For BiSCl (Pnma), we want an effective hole mass of 0.66 mₑ (within 0.02 mₑ) and ask which pressure gives it. Calculations with PBE+D3 in CP2K were used to find out. The calculations could be done at 0, 1.5, 3 and 6 GPa only.

The run at 0 GPa comes out at 0.69 mₑ. The value from the first run, at the extreme setting, was too high. With only one direction left to go, we moved on to 3 GPa. This run gave 0.57 mₑ. The target falls between what we got at 0 GPa and at 3 GPa. We therefore ran 1.5 GPa, between the two, and got 0.61 mₑ. Neither 0 GPa nor 1.5 GPa gets within the tolerance of the target, even though 0.66 mₑ lies between their results and no setting lies between them. The best we have is 0 GPa at 0.69 mₑ. Interpolating linearly gives an estimate of about 0.6 GPa.